### Which of the crystals of space group C2/m has the wanted mean nearest-neighbour distance

Among 10 crystals of space group C2/m, one is sought whose mean nearest-neighbour distance lies within 0.030 Å of 2.656 Å. Candidates are calculated one after the other, using PBE in VASP. The mean atomic mass is available for all candidates before the search. The list follows.

```
candidate   mean atomic mass (u)
In2Au3Sn                   156.5
RbKLa2Te4                  114.1
TiWSi4                      57.3
Hf2V2WMo                   123.1
LaY5Nb2O14                  45.1
AlAuC2N4                    38.0
ZnNi3Pt2                   105.3
Sc2Al2InN5                  32.9
Na2CoPbO4                   47.0
HfTi2NbO8                   41.3
```

The choice is guided by earlier results for crystals of space group C2/m. In these, a higher mean atomic mass mostly comes with a larger mean nearest-neighbour distance. First candidate: Hf2V2WMo, with a mean nearest-neighbour distance of 2.767 Å. The result is above the target. The next candidate should have a lower mean atomic mass. RbKLa2Te4, at 114.1 u, gives 3.349 Å. The run for RbKLa2Te4 went the wrong way. The mean atomic mass evidently does not settle the outcome by itself. With the value too high, TiWSi4 follows, with a lower mean atomic mass of 57.3 u. It yields 2.637 Å. This crystal is the one sought. The search ends.